At which biaxial strain in the (0001) plane does the in-plane stress of In5Cl9 (R-3c) come to -0.408 GPa, within 0.090 GPa? This is determined by calculations with PET-OMAD-S in UPET 0.3.1. Runs can only be made at the following settings: -2.4, -1.2, +1.2 and +2.4 %.

Run 1 at +2.4 %: 0.712 GPa. Status: the value is too high. It is known that more stretching needs more tensile stress. Setting +1.2 % lies on the side this indicates, and its result is 0.380 GPa. Fitting a straight line to the last two results puts the target near -1.6 %. A run at -1.2 %, the nearest available setting, yields -0.465 GPa. That meets the target of -0.408 GPa within the set tolerance, so no further runs are needed.